# A target longitudinal speed of sound among crystals that contain sulfur

Which of 12 crystals that contain sulfur has a longitudinal speed of sound of 4.505 km/s, within 0.080 km/s? We calculate the longitudinal speed of sound candidate by candidate with PET-OMat-S in UPET. The mean atomic mass is already known for every candidate. The table lists it:

| candidate | mean atomic mass (u) |
|---|---|
| Cs3RbGa4S8 (C2) | 63.7 |
| ScGeSbS4 (Cmme) | 52.5 |
| HfSnS4 (Pc) | 70.9 |
| Be4CdSe4S (Imm2) | 49.6 |
| K8SeS3 (Pm-3m) | 40.7 |
| Zn2In2Se3S (P4/mmm) | 78.7 |
| MgZnCd2S4 (Cm) | 55.3 |
| Sn4Te2SeS (P4/mmm) | 105.1 |
| MnZnS2 (P-3m1) | 46.1 |
| TiPdTe2S2 (P2/m) | 78.9 |
| MgCd2Te2S (Imm2) | 89.4 |
| Ni6SiS2 (I4mm) | 49.4 |

Among crystals that contain sulfur, a higher mean atomic mass has mostly gone together with a lower longitudinal speed of sound in earlier results, and the search makes use of this.

1. The first candidate is ScGeSbS4, and its longitudinal speed of sound comes out as 5.229 km/s.
2. Too high. Next comes HfSnS4, with a higher mean atomic mass of 70.9 u. We obtain 4.740 km/s.
3. From a linear estimate through the last two points, the target lies at a mean atomic mass of about 79.7 u. TiPdTe2S2, at 78.9 u, comes closest and returns 3.237 km/s.
4. A linear estimate from the last two results places the target near a mean atomic mass of 72.2 u. We take Zn2In2Se3S, the closest remaining candidate at 78.7 u, and obtain 4.046 km/s.

The search ends here without a match. The results so far and the search rule place the wanted mean atomic mass between 70.9 u and 78.7 u, but none of the untried candidates falls in that range. The closest value comes from HfSnS4, at 4.740 km/s.